### Finding the pressure at which Ni7Si2Ge2 (P3m1) reaches a target lattice parameter c

For Ni7Si2Ge2 (P3m1), the pressure is varied until the lattice parameter c comes to 9.759 Å, within 0.010 Å. The calculations use PBEsol in VASP. The choice of setting is restricted to 0, 3, 6 and 9 GPa.

Run 1, at 0 GPa: 9.784 Å. Value too high. The correction follows from the fact that pressure usually shortens the lattice parameters, so 3 GPa is run next and gives 9.721 Å. Between the neighbouring settings 0 GPa and 3 GPa the result passes through 9.759 Å, yet neither is within tolerance. The nearer of the two is 0 GPa, giving 9.784 Å. The linear estimate for the target is about 1.2 GPa.